**Screen of crystals of 5 elements by electronic permittivity**

This section looks for a crystal among 8 crystals of 5 elements whose electronic permittivity is 4.21, within 0.20. Candidates are calculated one after another with r2SCAN+D3(BJ)-ATM in the unnamed plane-wave code. All structures were first relaxed with r2SCAN, and these relaxed structures were used here. Listed below is the band gap of the candidates, as found in earlier calculations.

```
candidate            band gap (eV)
ScGaSiGeO7 (P1)               4.65
TiSiGeSnO8 (P1)               3.98
CuAg2C3S3N3 (Cm)              2.38
Li2YSbTe2Se2 (P2/m)           0.89
Ca3LiMgB3N6 (R-3m)            2.62
Ac4AsPH4Br2 (C2/m)            1.90
AlGa3InBP6 (P1)               1.49
Mg4Si2GeSnN8 (P1)             3.32
```

Within crystals of 5 elements, earlier results point to a lower electronic permittivity for those with a larger band gap, in most cases. This serves as a guide in the search. The first candidate is TiSiGeSnO8, and its electronic permittivity comes out as 2.64. That is too low, so a crystal with a smaller band gap comes next: Ca3LiMgB3N6, with 2.62 eV. It gives 4.16. Here the search is complete. This is the crystal that matches 4.21.